For BiSbTe3 (single layer), which biaxial strain in its plane brings the film height to 7.04 Å, within 0.02 Å? We calculate it with PBE, using GPAW. Only 0, +1.5, +3 and +6 % are possible settings for a run here.

Starting from 0 %, we obtain 7.49 Å.

The first run used an end of the available range and gave a value above the target. Only settings on one side remain, so +3 % is run next. It gives 7.26 Å.

Drawing a line through the last two points puts the target near +5.9 %. We take +6 %, the closest option, and get 7.04 Å.

That is within the tolerance, so the search stops here.